This section searches for the share of As replaced by P that brings the density of Al4SbAs3 (Pmm2) to 3.77 g/cm³, to within 0.04 g/cm³, using PBE calculations in VASP 6.6.1. For this question the available settings are 0, 33.3, 66.7 and 100 %. No other values can be computed.

The first run, at 33.3 %, gives 3.50 g/cm³. This is too low. With only one run, the direction is not yet known, so a second run is made at 100 %. It gives 2.93 g/cm³. A straight line through the last two runs reaches the target at about 2 %. The nearest available setting is 0 %, which gives 3.76 g/cm³. Since this falls within the tolerance, the search is complete after three runs.